Picking out one of the crystals of space group I-42d by its minimum optical phonon frequency

Which of 9 crystals of space group I-42d has a minimum optical phonon frequency of 295 cm⁻¹, within 8 cm⁻¹? To find out, we calculate the minimum optical phonon frequency with PET-OMAD-S+D3(BJ) in UPET, one candidate at a time.

Before starting, it helps to look at the mean nearest-neighbour distance of the candidates, which earlier calculations have already provided.

```
candidate  mean nearest-neighbour distance (Å)
MgGeN2                                  1.9135
Zr2SiN4                                 1.8332
MgSnN2                                  2.0666
ZnGeSb2                                 2.5879
MgSiN2                                  1.8299
ZnGeAs2                                 2.4141
CdSiP2                                  2.3051
GaAlSb2                                 2.6210
GaCuSe2                                 2.3673
```

Earlier results for crystals of space group I-42d show that those with a larger mean nearest-neighbour distance mostly have a lower minimum optical phonon frequency. We used this to guide our choice of candidates.

1. The first candidate is GaCuSe2, and its minimum optical phonon frequency comes out as 55 cm⁻¹.
2. This is too low, so we next take a crystal with a smaller mean nearest-neighbour distance: MgSiN2, whose mean nearest-neighbour distance is 1.8299 Å. It gives 293 cm⁻¹.

With this result the crystal meets the requirement, and the search stops.